I searched for the thickness of a film with (10-10) faces at which the electron affinity of ZnS (wurtzite) is 3.787 eV, give or take 0.010 eV, using PBE in GPAW 26.7.0. Runs are possible at 6.7, 10, 13.3 and 16.7 Å and at no setting in between.

Starting at 16.7 Å, the calculation gave 3.881 eV.

After the first result came back too high at an end of the range, the search could only go one way. 10 Å was next in line and returned 3.789 eV. That was close enough, so the search ended after two runs.